Selection by formation energy among crystals that contain hafnium

Target: a formation energy of -0.7748 eV/atom within 0.0900 eV/atom, among 13 crystals that contain hafnium. Each candidate is calculated in turn with PBEsol in GPAW 26.7.0.

The mean atomic mass of each candidate is already known:

```
candidate   structure  mean atomic mass (u)
Hf2TiVO8           Cm                  48.6
HfNb2Mo3N6      P-6m2                  61.3
HfTiN          Pmn2_1                  80.1
ZrHfSiGeO8       Imm2                  41.5
HfCrWN3          P3m1                  76.1
Zr2HfTaSi4       Pmmm                  81.8
HfIrRu2O8        P2/m                  58.4
HfTaO4          P-4m2                  70.6
HfMo5N6          C2/m                  61.9
ZrHfC2         P4/nmm                  73.4
HfMoO5             Pm                  50.6
Hf4Si4TeS3       I4mm                  87.5
Zr7HfN8          P2/m                  58.1
```

For crystals that contain hafnium, earlier results link a higher mean atomic mass mostly to a higher formation energy. The search uses this to choose candidates.

ZrHfSiGeO8 comes first and gives -2.7444 eV/atom. The result is too low, so ZrHfC2 follows, with a higher mean atomic mass of 73.4 u. It yields -0.9716 eV/atom. A straight line through the last two results puts the target at a mean atomic mass of about 76.9 u. Of those left, HfCrWN3 comes nearest (76.1 u) and gives -0.7919 eV/atom. The result is within the tolerance, and this crystal is the one sought.